For ZrTi3Si3Ge (Pm), I determine with PBE calculations in CP2K the biaxial strain in the (010) plane at which the volume per atom comes to 15.902 Å³ within 0.030 Å³. For this question I was limited to -1.5, -0.75, 0, +0.75 and +1.5 %.

I start at 0 % and obtain 16.056 Å³. At this point my result was too high. It is known that stretching a crystal usually gives it more volume, so the next setting I chose was -1.5 %, and it yielded 15.755 Å³. From a linear estimate based on the last two runs, I expect the target near -0.77 %. I run the closest available setting, -0.75 %, and obtain 15.906 Å³. This matches the target of 15.902 Å³ within the tolerance, so I stopped the search after three runs.